Goal of this search: a mean nearest-neighbour distance of 1.8706 Å for SiC (P3m1), with a tolerance of 0.0030 Å. The setting varied is biaxial strain in the (0001) plane. Calculations use PBE in VASP. We may pick from -2.4, -1.2, 0, +1.2 and +2.4 %. No other setting can be run.

At −1.2 %, the first run gives 1.8775 Å. Our value is too high. Because stretching a crystal usually moves its atoms apart, the search moves toward −2.4 %. That run gives 1.8608 Å. No setting meets the tolerance. The target of 1.8706 Å lies between the results for −2.4 % and −1.2 %, which are neighbours. Neither is close enough. The closest is −1.2 %, with 1.8775 Å. A straight line between the two results reaches the target at about −1.7 %.